We look for a crystal with a formation energy of -2.8542 eV/atom, within 0.0800 eV/atom, among 13 crystals that contain gallium. Each candidate is calculated separately with r2SCAN, using VASP. Earlier calculations provide the mean nearest-neighbour distance for every candidate. These values are collected in the following table.

| candidate | structure | mean nearest-neighbour distance (Å) |
|---|---|---|
| PrGaO3 | cubic perovskite | 2.0845 |
| ScGaCu2O4 | Imm2 | 1.8910 |
| Ga2In2Sb3As | Pmm2 | 2.6560 |
| Ga4CdSb4Se | R3m | 2.6161 |
| MnCr3GaIn | P4mm | 2.4676 |
| AlGaSbAs | I2_12_12_1 | 2.5172 |
| Sc4GaN5 | I4/m | 2.2111 |
| AlGaInP3 | I4mm | 2.4326 |
| Al3Ga2Sb4As | Cm | 2.5859 |
| GaIn3As4 | Pm-3m | 2.8044 |
| Ga2TeSe2 | I4_1md | 2.4542 |
| GaIn3Cd2O8 | R-3m | 2.1020 |
| Al6GaSbAs6 | Cm | 2.4702 |

Previous work on crystals that contain gallium indicates that a larger mean nearest-neighbour distance usually accompanies a higher formation energy. This relation helps decide which candidate to try next.

We begin with GaIn3As4, for which the calculation gives -0.0981 eV/atom. Since the last result is too high, PrGaO3 is chosen next for its smaller mean nearest-neighbour distance of 2.0845 Å. The calculation gives -2.8643 eV/atom. This is the crystal the search was looking for, so no further candidates need to be checked.